Target: a density of 7.04 g/cm³ for Zr2HfTiO8 (P-42m), within 0.01 g/cm³. Variable: pressure. Method: PET-OMAD-S in UPET 0.3.1. For this search, runs are limited to 0, 2.5, 5, 7.5 and 10 GPa.

The first run, at 0 GPa, gives 6.96 g/cm³.

So far the result is too low. It is known that pressure raises the density. The next setting is therefore 2.5 GPa, and it yields 7.04 g/cm³.

This meets the target of 7.04 g/cm³ within the tolerance, and the search is complete after two runs.